Using PET-OMAD-S in UPET 0.3.1, we work through 13 crystals that contain niobium, one at a time, in search of a Young's modulus of 447.33 GPa within 7.00 GPa.

The table below collects the formation energy of every candidate from earlier calculations.

```
candidate   structure  formation energy (eV/atom)
NbW2Si4Ge2       C2/m                     -0.3618
NbW2Si6          C2/m                     -0.4847
HfNb3C4         Pm-3m                     -0.7407
Nb3Al8           C2/m                     -0.3637
NbMo3            R-3m                     -0.0561
Ta2NbC3         P-3m1                     -0.6725
Hf3Nb2CN4        R-3m                     -1.5461
Nb2W3            Fmmm                     -0.0099
ScNbVMo            Pm                      0.1331
Nb2WMo2          R-3m                     -0.0706
Nb6As5P            C2                     -0.7968
Ta3Nb5N8         Imm2                     -1.3237
TaNbW2Si8        Cmmm                     -0.4835
```

Among crystals that contain niobium, a higher formation energy mostly goes with a lower Young's modulus, according to earlier results. The search uses this to pick the next candidate. The search starts at Nb2W3, whose Young's modulus is 209.34 GPa. Since the result is too low, the next candidate has a lower formation energy. We choose Ta3Nb5N8 (-1.3237 eV/atom) and obtain 444.56 GPa. This crystal is the one the search looks for, so it ends here.